**A target density among crystals that contain silicon**

Using r2SCAN in the unnamed plane-wave code, we go through 14 crystals that contain silicon one at a time, looking for a density of 6.063 g/cm³ within 0.200 g/cm³. For each candidate we already know the mean atomic mass, shown in the table below.

| candidate | mean atomic mass (u) |
|---|---|
| La2SiGeO7 (Cm) | 44.6 |
| Ga4SiSnO10 (Amm2) | 36.6 |
| Si3GeO8 (C2) | 23.7 |
| Ti2TaMoSi4 (Pmm2) | 60.6 |
| SiSn3C4 (P-43m) | 54.0 |
| Mg3Si2GeP6 (C2) | 32.3 |
| YScSi2O7 (C2) | 27.5 |
| ZrNbMo2Si8 (Amm2) | 50.1 |
| Ti4Si3Ge (P2/m) | 43.5 |
| HfTiMo2Si8 (Pm) | 53.6 |
| MnCoIrSi (F-43m) | 83.5 |
| ZnSiN2 (P2_1/c) | 30.4 |
| SiGe3Pb2 (P3m1) | 110.1 |
| Au2SiP2 (Cmcm) | 96.8 |

Earlier results for crystals that contain silicon show that those with a higher mean atomic mass mostly have a higher density. We use this to guide the choice.

The first candidate is ZrNbMo2Si8, and its density comes out as 5.586 g/cm³.

Below the target, so we choose SiSn3C4, whose mean atomic mass of 54.0 u is higher, and obtain 6.221 g/cm³.

Close enough to 6.063 g/cm³. This crystal is the one we were after.